At which pressure does the lattice parameter a of LiZn3B (P6/mmm) reach 5.2733 Å, within 0.0200 Å? I answer this with MACE-MPA-0 calculations in MACE 0.3.16. For this exercise, runs are possible at 0, 3, 6, 9 and 12 GPa only.

The first calculation is at 9 GPa. It gives 5.1083 Å. The value so far is too low. Since pressure usually shortens the lattice parameters, I know which side to search on, and I try 6 GPa next. It gives 5.1832 Å. By a straight line through the two most recent points, the target lies at about 2.4 GPa. At 3 GPa, the closest setting I can use, I get 5.2729 Å. That is within the tolerance, which ends the search.